This entry determines the pressure at which the mean nearest-neighbour distance of ScTaPb2O6 (P4/mmm) reaches 2.1183 Å, within 0.0020 Å, using r2SCAN calculations in VASP. Calculations are available only at the following settings: 0, 4, 8 and 16 GPa.

At 16 GPa, the starting point, the result is 2.0982 Å.

Given that pressure usually brings the atoms closer together, and that the present result is too low, the search continues with 4 GPa. The value there is 2.1317 Å.

A straight line through the last two runs reaches the target at about 8.8 GPa. The nearest available setting is 8 GPa, which gives 2.1196 Å.

That result meets the target of 2.1183 Å within the tolerance, so no further runs are needed.